**Matching a target Grüneisen parameter within crystals of two elements**

Among 9 crystals of two elements, I searched for one with a Grüneisen parameter of 2.28, to within 0.08, calculating candidates one by one with PET-OMAD-S in UPET 0.3.1.

The bulk modulus of each candidate is known from earlier calculations:

```
candidate    structure  bulk modulus (GPa)
Os7Re            P-6m2              375.87
Si5Sn3           P-43m               64.00
TaAs2             C2/m              134.60
YPd3        Cu3Au type              136.64
Ba3Sr            Fm-3m                9.02
LuAu         CsCl type               96.26
PdRu3       Cu3Au type              290.19
SnS2             Fd-3m               41.30
ZnSe       zinc blende               62.34
```

I rely on a trend seen in earlier results for crystals of two elements: those with a higher bulk modulus mostly have a larger Grüneisen parameter.

The first candidate is PdRu3, and its Grüneisen parameter comes out as 2.75. Too high, so I move to a lower bulk modulus and pick YPd3 (136.64 GPa). The result is 2.21. That matches the target of 2.28, so the search ends here after two runs.